**Finding the share of Mg replaced by Zn that gives Mg2TeS (P3m1) a chosen lattice parameter a**

We look for the share of Mg replaced by Zn at which Mg2TeS (P3m1) has a lattice parameter a of 4.120 Å. A result within 0.010 Å of this counts as a match. All runs use PBEsol in the unnamed code. Before we look for an answer, keep in mind that calculations can only be run at a fixed set of settings, namely 0, 33.3, 66.7, 83.3 and 100 %.

The search starts at 100 %, where the result is 4.036 Å. A value that is too low at an extreme setting narrows the search a good deal: only the settings on one side are left. Following this, we move on to 83.3 %. The calculation gives 4.066 Å.

A straight line through the last two runs reaches the target at about 53 %. The nearest setting available is 66.7 %, and it gives 4.118 Å. Because this is within the tolerance, the search is finished after three runs.